## Adjusting biaxial strain in the (0001) plane to reach a chosen static permittivity in BaTiO3 (R3m)

Aim: find the biaxial strain in the (0001) plane at which the static permittivity of BaTiO3 (R3m) reaches 29.80, within 0.20. Calculations with PBE in VASP answer this. Only the settings 0, +1, +2 and +3 % can be computed.

Start at 0 %. The run gives 31.47.

The value from the first run is too high. That run used an extreme setting, so only one direction is left. We take +2 % next. The result is 28.30.

A linear estimate from the last two runs gives about +1.1 %. The run is made at +1 %, the nearest setting. Result: 29.78.

This is close enough. The search stops.